So here's the problem: of 11 crystals with the zinc-blende structure, which one has a lattice parameter a of 6.23 Å, to within 0.05 Å? We'll compute the lattice parameter a one candidate at a time, with PBE in CP2K 2026.2. The table gives the mean atomic mass for each candidate, which we have already.

```
candidate  mean atomic mass (u)
InSb                      118.3
TaGe                      126.8
MgS                        28.2
HgO                       108.3
PbSe                      143.1
BiP                       120.0
GaSb                       95.7
CuCl                       49.5
GaAs                       72.3
InP                        72.9
SiSn                       73.4
```

We can lean on what is known for crystals with the zinc-blende structure. There, those with a higher mean atomic mass have mostly shown a larger lattice parameter a, and this guides the choice.

For the first run we take InP and get 5.97 Å. Since that's too low, we look for a higher mean atomic mass. For GaSb the mean atomic mass is 95.7 u, and the result is 6.23 Å. That's close enough to 6.23 Å: GaSb comes out at 6.23 Å, and we needed two runs.